Search of crystals of space group P2_1/m by effective hole mass

Task: among 11 crystals of space group P2_1/m, find one with an effective hole mass of 0.247 mₑ, within 0.040 mₑ. Each candidate is calculated in turn with r2SCAN in VASP.

Earlier calculations give the band gap of each candidate. The table lists them.

```json
[
  {"candidate": "Si2SnN4", "band gap (eV)": 2.7},
  {"candidate": "Si5Sn", "band gap (eV)": 0.4},
  {"candidate": "YSc2N3", "band gap (eV)": 0.4},
  {"candidate": "Ag3PbP7", "band gap (eV)": 0.8},
  {"candidate": "Sc3GaN4", "band gap (eV)": 0.9},
  {"candidate": "Sc3AlN4", "band gap (eV)": 0.7},
  {"candidate": "CsLuSeS", "band gap (eV)": 2.2},
  {"candidate": "In3BiS6", "band gap (eV)": 2.0},
  {"candidate": "LuYO3", "band gap (eV)": 4.8},
  {"candidate": "YGa2N3", "band gap (eV)": 1.5},
  {"candidate": "Ba2HI2F", "band gap (eV)": 3.9}
]
```

Among crystals of space group P2_1/m, earlier results link band gap and effective hole mass. A larger band gap mostly means a larger effective hole mass. We pick candidates on that basis.

Start with CsLuSeS. The result is 0.510 mₑ. Too high. Next is In3BiS6, whose band gap is smaller (2.0 eV). The result is 3.336 mₑ. The rule of thumb did not hold for In3BiS6. Its result moved away from the target. The band gap is not all that counts. The search goes on. Since the result lies above the target, I pick Si5Sn, whose band gap is smaller at 0.4 eV. It gives 0.242 mₑ. This crystal matches the target. The search ends.